This entry seeks a crystal with a Debye temperature of 126 K, within 10 K, among 13 crystals that contain zinc. Each candidate is calculated in turn with PET-OMat-S, using UPET.

The following table gives, for each candidate, the mean nearest-neighbour distance as found in earlier calculations.

```
candidate    structure  mean nearest-neighbour distance (Å)
Sc4MnZnSe8       F-43m                                2.570
ZnCd2Te2Se       I-4m2                                2.699
Zn2AuPdGe2         R3m                                2.592
MgZn2CdS4         P3m1                                2.409
YZnSiN3             Cc                                1.875
Cs2ZnPbBr6      P4/mmm                                2.965
ZnCdAs4           F222                                2.533
ZnCo         NiAs type                                2.571
MgZnW2O8            P2                                1.918
CeYZn2Cu2P4         Pm                                2.483
MgZn3Cd2O6        P3m1                                2.026
Zn2Pb3Se2S3         Cm                                2.513
ZnFeNiAu          Pmm2                                2.605
```

Within crystals that contain zinc, earlier work shows that a lower Debye temperature is mostly found together with a larger mean nearest-neighbour distance, and candidates are chosen accordingly.

The search begins with MgZn2CdS4, which gives 295 K. With the result above the target, Cs2ZnPbBr6 follows, having a mean nearest-neighbour distance of 2.965 Å, which is larger. Its result is 133 K. The result falls within the tolerance of the target, so this is the crystal being sought.